The question addressed here is what strain along [110] under uniaxial stress gives Zr3SiO8 (P-43m) a minimum direct gap of 3.54 eV, allowing a deviation of 0.01 eV. It is answered by calculations with PBEsol in SIESTA. The crystal structures used here had previously been relaxed with r2SCAN. Runs can be carried out at 0, +1.2, +2.4 and +3.6 % and at no other settings.

At 0 %, the initial calculation yields 3.83 eV. The value from the first run, taken at an end of the range, was too high. Since the search cannot go further in that direction, it proceeds to +1.2 %, where the value is 3.73 eV. From a linear estimate based on the last two runs, about +3.5 % is expected to give the target. The calculation is therefore run at +3.6 % and returns 3.54 eV. This result is close enough to the target, within the stated tolerance, and the search ends at this point.

All of the runs discussed so far are collected in the table below, in chronological order.

```
strain (%)  minimum direct gap (eV)
0                              3.83
1.2                            3.73
3.6                            3.54
```